This search looks for the biaxial strain in the (0001) plane that gives Si (P6_3/mmc) a minimum direct gap of 0.16 eV, with a tolerance of 0.04 eV. All runs use PBEsol in Quantum ESPRESSO. Runs are available only at 0, +1.5, +3 and +4.5 %.

The search starts at 0 %, which gives 0.97 eV.

The starting setting lay at the limit of the range, and its value exceeded the target. All remaining candidates lay on one side of it. +3 % was tried next and gave 0.45 eV.

A straight line through the last two runs reaches the target at about +4.7 %. The nearest available setting, +4.5 %, gives 0.17 eV.

This is within the tolerance. The search ends after three runs.

The complete sequence of runs is given in the following table.

| strain (%) | minimum direct gap (eV) |
|---|---|
| 0 | 0.97 |
| 3 | 0.45 |
| 4.5 | 0.17 |